Among 12 crystals of space group Pm that contain phosphorus, which one has a band gap of 1.087 eV, within 0.040 eV? To answer this, we calculate the band gap with HSE06@PBE in GPAW, one candidate after another. Each structure had first been relaxed with a different method, r2SCAN.

The table gives the mean atomic mass of each candidate. These values are known in advance.

```
candidate	mean atomic mass (u)
Ga2In2AsP3	67
In4AsP3	78
AlGa4In3P8	56
Ga7BP8	47
Al4Ga2As3P3	47
AlInAsP	62
Al6Sb5P	67
Al3Ga2InP6	43
B2AsP	32
AlGa2In3P6	58
Ga6SbAs2P3	65
Zr2As3PS12	46
```

Earlier results suggest a rule that holds for crystals of space group Pm that contain phosphorus. Where the mean atomic mass is higher, the band gap is mostly smaller. We follow this rule in choosing candidates.

1. The search starts with Al3Ga2InP6, which gives 2.152 eV.
2. Too high. We move to a higher mean atomic mass and select In4AsP3, with 78 u. There the value is 1.037 eV.
3. The value is too low. A lower mean atomic mass is called for, so Ga2In2AsP3 comes next (67 u). The result is 0.959 eV.
4. This result for Ga2In2AsP3 runs against the rule of thumb. Other factors besides the mean atomic mass play a part. The search proceeds. As the result is too low, AlInAsP is chosen next, its mean atomic mass of 62 u being lower. It produces 1.689 eV.
5. The result lies above the target. We therefore turn to a crystal with a higher mean atomic mass: Ga6SbAs2P3, at 65 u. Its value is 1.082 eV.

The result matches the target of 1.087 eV. This crystal is the one sought.